Let us find, among 11 crystals of space group Pnma, one whose volume per atom is 32.311 Å³ within 0.900 Å³. We calculate the candidates one by one with PET-OMat-S+D3(BJ) in UPET 0.3.1. For every candidate the mean atomic mass is already known. Here it is:

```
candidate  mean atomic mass (u)
MgSiO3                     20.1
As2Se3                     77.4
TaVO5                      44.6
Sb2Te3                    125.3
La2TiO5                    50.7
Rb3LiGe4                   69.2
LaLuSe3                   110.2
SrZnO2                     46.2
SrH2                       29.9
BaCl2                      69.4
H4CN2O                      7.5
```

This trend holds for crystals of space group Pnma in earlier results: a higher mean atomic mass mostly comes with a larger volume per atom. It helps us decide which candidate to try.

Starting with SrZnO2, we get 13.862 Å³. This is too low, so a crystal with a higher mean atomic mass is chosen next: LaLuSe3, with a mean atomic mass of 110.2 u. It gives 26.576 Å³. Being below the target, the result points to a higher mean atomic mass. For Sb2Te3 (mean atomic mass 125.3 u), the calculation gave 31.801 Å³. So this crystal is the one we were looking for.